We look for a crystal among 12 crystals of space group P4mm whose elastic constant C11 is 451 GPa, to within 20 GPa. Candidates are calculated one by one with PET-OMAD-S in UPET.

The mean nearest-neighbour distance of each candidate is known from earlier calculations and is listed below.

\begin{tabular}{lr}
\hline
candidate & mean nearest-neighbour distance (Å) \\
\hline
CsTi2PC & 2.377 \\
RbTi2PC & 2.346 \\
KNaMg2As2 & 2.885 \\
InCuSn & 2.889 \\
W3MoSi5Ge3 & 2.607 \\
CaSc2Sn2 & 2.889 \\
Hf2Si2PBr & 2.645 \\
Ti2CuAu & 2.658 \\
NaTi2PC & 2.238 \\
AlAg2Ru2As & 2.490 \\
KTi2PC & 2.314 \\
Nb2V2CN3 & 2.068 \\
\hline
\end{tabular}

We rely on a trend seen in earlier results for crystals of space group P4mm. Those with a larger mean nearest-neighbour distance mostly have a lower elastic constant C11.

We start with RbTi2PC. Its elastic constant C11 is 104 GPa. The value lies below the target. The next candidate, Nb2V2CN3, has a smaller mean nearest-neighbour distance of 2.068 Å and yields 476 GPa. Since the result exceeds the target, the next choice is NaTi2PC, whose mean nearest-neighbour distance of 2.238 Å is larger. It yields 126 GPa. No candidate was found. Going by the results collected and the rule used to choose candidates, a crystal that meets the target would have a mean nearest-neighbour distance between 2.068 Å and 2.238 Å. None of the candidates still untried falls there. The best result, 476 GPa, belongs to Nb2V2CN3.